From a set of 14 crystals of four elements, a crystal with a band gap of 5.24 eV, allowing a deviation of 0.20 eV, is to be found. Each candidate is calculated individually in VASP at the DD-r2SCANH level. Relaxed structures from r2SCAN served as input for the calculations reported here. The candidates are listed below together with their mean atomic mass, which is known beforehand.

| candidate | mean atomic mass (u) |
|---|---|
| Ca2HgC3N6 (C2/m) | 33.4 |
| SrMg2AsP (P3m1) | 48.4 |
| Zn2CdC3N6 (C2/m) | 30.3 |
| ZrTiPb2O6 (P4/mmm) | 64.9 |
| Sc2In2BN5 (R3m) | 40.0 |
| ZrSi3Ge2N8 (Cc) | 30.9 |
| LaY2Sc3O9 (Cm) | 39.7 |
| Ba2HfTiO6 (Fm-3m) | 59.7 |
| ScAl2InN4 (P2/m) | 33.7 |
| Bi4TeSO4 (Cmmm) | 106.0 |
| AlGaInSb3 (Imm2) | 96.1 |
| AlAuSeS (I2_12_12_1) | 83.7 |
| AlAgSeS (I2_12_12_1) | 61.5 |
| LaLuAl2O6 (P4/mmm) | 46.4 |

Among crystals of four elements, earlier results show that the band gap is mostly smaller where the mean atomic mass is higher. The candidates are chosen with this in mind.

1. The calculation of Bi4TeSO4 is carried out first and gives 1.00 eV.
2. The last result falls short of the target. A candidate with a lower mean atomic mass is therefore calculated: LaY2Sc3O9 (39.7 u), which yields 5.60 eV.
3. From the last two results, a linear estimate points to a mean atomic mass of roughly 44.9 u. Among those left, LaLuAl2O6 is closest with 46.4 u. It returns 5.42 eV.

This crystal is therefore accepted as the one looked for, and the search is concluded.